Calculations at the r2SCAN level with the unnamed plane-wave code were used to find the biaxial strain in the (010) plane for which the volume per atom of Zn2SeS (Pmn2_1) equals 20.926 Å³ to within 0.030 Å³. No runs are possible at settings other than -0.8, 0, +0.8 and +1.6 %.

The first calculation, performed at 0 %, yielded 21.118 Å³.

The value obtained so far was too high. Since stretching a crystal usually gives it more volume, the search moved to -0.8 %, which gave 20.918 Å³.

This result agrees with the target within the tolerance, so that no further runs were required.